The question was what strain along [100] under uniaxial stress brings the band gap of CdZnS2 (P-4m2) to 2.25 eV, give or take 0.01 eV. I searched for the answer with HSE06@PBE in GPAW. The structures themselves come from an earlier relaxation with PBE. Of all the settings, only -4.5, -3, -1.5 and 0 % are open to me for runs.

I began with 0 %, which gave 2.34 eV. The value from my first run was too high, and that run had used the last setting available in that direction. That left one side only, so I tried -1.5 % and got 2.30 eV.

A linear estimate from the two latest runs gives about -3.4 %. The nearest available setting is -3 %, and there the result was 2.25 eV. That falls within the tolerance, so I did not need further runs. It took three runs in all.

Listed in the order I made them, these are all the runs mentioned above.

| strain (%) | band gap (eV) |
|---|---|
| 0 | 2.34 |
| -1.5 | 2.30 |
| -3 | 2.25 |